For Ag3Sb (Pmm2), we search for the strain along [001] under uniaxial stress that gives a uniaxial stress of 0.410 GPa within 0.080 GPa. The runs use r2SCAN in VASP 6.6.1. Calculations are available only at -2, -1, +1 and +2 %.

At −1 %, the result is −0.452 GPa. The current result is too low. It is known that more stretching needs more tensile stress. The search therefore moves to +1 %, which gives 0.392 GPa. This value is close enough to 0.410 GPa. The search is complete after two runs.